At which pressure does the density of AlCuAgPt (Pmmm) reach 12.078 g/cm³, within 0.030 g/cm³? This is determined by calculations with PBEsol in VASP 6.6.1. No settings other than 0, 3, 6 and 9 GPa were considered in the calculations.

The value obtained in the first run, at 0 GPa, is 11.518 g/cm³. The next run used 3 GPa, which gave 11.718 g/cm³. This setting was chosen on the side indicated by physics, since pressure raises the density and the preceding value was too low. A straight line through the last two runs reaches the target at about 8.4 GPa. The nearest available setting is 9 GPa, which gives 12.078 g/cm³. The deviation from the target is within the tolerance. The search was therefore closed.